We look among 15 films that contain magnesium for one with an ionisation energy of 4.346 eV, to within 0.100 eV. Each candidate is calculated separately with LDA in VASP 6.6.1. Before these calculations, all structures had been relaxed with PBE.

For each candidate we already have the band gap from previous calculations, as listed here:

```
candidate         crystal structure                     film  band gap (eV)
MgSiN2(100)                  Pna2_1                   10.6 Å           2.13
CaMg2Bi2(11-20)               P-3m1                    9.6 Å           0.60
MgSnO3(11-20)                   R-3                   10.7 Å           1.18
MgBe3O4(11-20)                 P3m1                    7.2 Å           3.94
SrMg2N2(11-20)                P-3m1                    3.6 Å           0.51
MgCdTe2(11-20)                  R3m                    9.3 Å           1.73
MgGeO3(001)                    C2/m                   11.8 Å           2.41
Na4MgTe2Cl2(100)             I4/mmm                   11.8 Å           1.23
MgTe(110)               zinc blende                   11.5 Å           2.32
Mg2Sn2As3(11-20)                R3m                    8.1 Å           0.38
CaMg2BiAs(11-20)                  –  10 Å, As at the surface           0.59
MgSn2O3(010)                 P2_1/m                    6.0 Å           1.42
Mg2AsI(11-20)                   R3m                    8.8 Å           1.19
MgZnSe2(10-10)               P6_3mc                   10.8 Å           1.61
MgSiO3(11-20)                   R3c                    9.8 Å           3.28
```

For films that contain magnesium, previous results indicate that the ionisation energy mostly rises with the band gap: a larger band gap tends to mean a higher ionisation energy. The choice of candidate follows this trend.

The first candidate is SrMg2N2(11-20), and its ionisation energy comes out at 3.415 eV.

The result falls short, so we pick MgSn2O3(010), with a larger band gap of 1.42 eV. Its result is 4.861 eV.

A straight line through the last two results suggests a band gap near 1.10 eV. MgSnO3(11-20), at 1.18 eV, is the nearest remaining candidate and yields 7.079 eV.

The rule of thumb failed for MgSnO3(11-20), whose result moved away from the target. Band gap is only part of the picture, and the search goes on. Since the value is too high, the next choice is CaMg2BiAs(11-20), whose band gap of 0.59 eV is smaller. It yields 4.122 eV.

The last two results, joined by a straight line, indicate a band gap of about 0.63 eV. The next candidate is therefore CaMg2Bi2(11-20), whose band gap of 0.60 eV is closest, and the calculation gives 4.375 eV.

That meets the requirement, and this crystal is the one the search was after. The search took five runs.